Finding a crystal with a target elastic constant C11 among crystals that contain sodium

We look for an elastic constant C11 of 133.03 GPa, within 10.00 GPa, among 16 crystals that contain sodium, calculating one candidate at a time with MACE-MPA-0 in MACE 0.3.16. Here is the mean nearest-neighbour distance of each candidate, as found in earlier calculations.

```
candidate                  mean nearest-neighbour distance (Å)
NaGdGa6 (P4/mmm)                                         2.987
NaLiMn4S8 (F-43m)                                        2.382
NaSbO3 (cubic perovskite)                                2.147
Na2MgSi2O6 (R-3)                                         1.787
NaMg14Ta (P-6m2)                                         3.089
Na2TaNbO6 (Fm-3m)                                        2.159
KNa2CuO2 (I4mm)                                          2.149
NaLiTaNbS6 (R3)                                          2.387
NaSr2BrO6 (Fm-3m)                                        2.050
Na2SO (P31m)                                             2.050
NaSbS2 (R-3m)                                            2.830
NaAgO (R3m)                                              2.372
NaLi3Nb2Sb2O12 (R3)                                      2.014
NaPd2O3 (R-3m)                                           2.118
KNa2PS4 (I-42m)                                          2.411
NaLi6BiO6 (R-3m)                                         2.046
```

In earlier results for crystals that contain sodium, the elastic constant C11 mostly falls as the mean nearest-neighbour distance rises, so a larger mean nearest-neighbour distance points to a lower elastic constant C11. This guides our choice.

1. Candidate one is KNa2CuO2, and its elastic constant C11 is 69.07 GPa.
2. That is too low, so the next crystal should have a smaller mean nearest-neighbour distance: NaLi3Nb2Sb2O12, with 2.014 Å. It gives 228.68 GPa.
3. A linear estimate from the last two results points to a mean nearest-neighbour distance near 2.095 Å. The closest remaining candidate is NaPd2O3, at 2.118 Å, which gives 109.31 GPa.
4. The result is below the target, so we move to a smaller mean nearest-neighbour distance. The crystal NaLi6BiO6, at 2.046 Å, gives 133.47 GPa.

That matches 133.03 GPa closely enough, and we have found our crystal.